To determine which of 13 crystals with the fluorite structure has a volume per atom of 19.73 Å³ (tolerance 0.60 Å³), successive LDA calculations were performed in VASP 6.6.1, one candidate at a time. Below, the candidates are listed together with their previously known mean atomic mass.

| candidate | mean atomic mass (u) |
|---|---|
| GeS2 | 45.58 |
| MgI2 | 92.70 |
| ZrO2 | 41.07 |
| CoSi2 | 38.37 |
| CeO2 | 57.37 |
| SnO2 | 50.24 |
| CdF2 | 50.14 |
| HfO2 | 70.16 |
| AuSb2 | 146.83 |
| TiTe2 | 101.02 |
| PtSe2 | 117.67 |
| ZnRe2 | 145.93 |
| MgH2 | 8.77 |

Earlier data for crystals with the fluorite structure suggest that the mean atomic mass and the volume per atom vary together: where the mean atomic mass is higher, the volume per atom is mostly larger as well. The choice of candidates followed this pattern.

1. We began with MgH2, for which the volume per atom was calculated to be 8.41 Å³.
2. To raise the value, a candidate with a higher mean atomic mass was selected. HfO2, with 70.16 u, gave 10.29 Å³.
3. Since the value was too low, PtSe2 was calculated next, its mean atomic mass of 117.67 u being higher. The result was 19.53 Å³.

As the value lies within the tolerance, this is the crystal sought, found after three runs.